### Tuning the density of MnZn3Te3Se (Amm2) by pressure

Calculations with PBEsol in GPAW 26.7.0 were used to determine the pressure for which MnZn3Te3Se (Amm2) reaches a density of 5.72 g/cm³, within 0.02 g/cm³. The available runs are restricted to 0, 1, 2 and 4 GPa, and intermediate settings were not computed.

A first calculation at 0 GPa yields 5.52 g/cm³. It is known that pressure raises the density. As the value so far is too low, the search turned to 2 GPa, where the result was 5.71 g/cm³. This lies within the tolerance around the target of 5.72 g/cm³, so the search ends after two runs.